Which of 11 crystals that contain scandium has an elastic constant C12 of 71.32 GPa, within 4.00 GPa? To find out, we calculate the elastic constant C12 for one candidate after another with rev-vdW-DF2 in CP2K.

For each candidate, the formation energy is known from earlier work, and the table below summarises it.

```
candidate,formation energy (eV/atom)
ScInN2 (P3m1),-0.9000
Sc3GaGe (Pm-3m),-0.1556
ScGaN2 (R-3m),-1.1500
ScAl (CsCl type),-0.4727
Sc3GaSi (Pm-3m),-0.1673
ScB2 (P6/mmm),-0.8992
ScInN2 (R-3m),-0.9912
ScGe2SbTe5 (R3m),-0.4222
ScAg (CsCl type),-0.2926
ScNbBr2N2 (P-6m2),-0.9615
ScCd (CsCl type),-0.3066
```

Since earlier results for crystals that contain scandium show that those with a higher formation energy mostly have a lower elastic constant C12, we let the formation energy guide which candidate comes next.

1. Starting with ScGaN2, the elastic constant C12 is 125.43 GPa.
2. That is too high, so a crystal with a higher formation energy is next: ScAl, whose formation energy is -0.4727 eV/atom. It gives 69.69 GPa.

That matches the target of 71.32 GPa closely enough, and this crystal is the one the search was after.